Tuning the mean nearest-neighbour distance of C (single layer) by biaxial strain in its plane

This section asks which biaxial strain in its plane gives C (single layer) a mean nearest-neighbour distance of 1.455 Å, within 0.003 Å, and answers it with r2SCAN calculations in VASP. Calculations can be done at -2.4, -1.2, 0, +1.2 and +2.4 % and at no other setting.

The first value, obtained at -2.4 %, is 1.385 Å. It is known that stretching a crystal usually moves its atoms apart. With the current value too low, the search continues at -1.2 %, which yields 1.402 Å. A linear estimate from the last two runs puts the target at about +2.5 %. The nearest available setting, +2.4 %, gives 1.453 Å. The result lies close enough to 1.455 Å, so the search stops after three runs.